The task is to find the biaxial strain in the (10-10) plane that brings the mean nearest-neighbour distance of Nb3Co3SiGe2 (P-62m) to 2.441 Å, within 0.002 Å. Each run is a calculation with PET-OMat-S in UPET. Runs are possible only at the settings -3, -2, -1 and 0 %.

Step 1: run at 0 %. The value is 2.467 Å.

Physics helps here: stretching a crystal usually moves its atoms apart. The current value is too high. So we move to −1 %. Its result is 2.453 Å.

The linear estimate is −1.9 %. Of the available settings, −2 % is nearest. It yields 2.441 Å.

The value matches the target within the tolerance. The search is complete after three runs.